**The pressure that gives ScTaSb2Cl2 (P2/m) a chosen lattice parameter c**

The target is a lattice parameter c of 6.789 Å for ScTaSb2Cl2 (P2/m), with a tolerance of 0.020 Å. The setting varied is the pressure. Each run uses PBE+D3(BJ) in the unnamed code. Runs were possible only at the settings 0, 2, 4, 6 and 8 GPa.

A first calculation at 4 GPa returns 6.552 Å. The result so far is too low. It is known that pressure usually shortens the lattice parameters. The next run therefore uses 2 GPa. It gives 6.642 Å. The last two runs suggest, on a straight line, a setting of about −1.3 GPa. The closest available choice is 0 GPa, which gives 6.782 Å. The tolerance is met, and the search stops after three runs.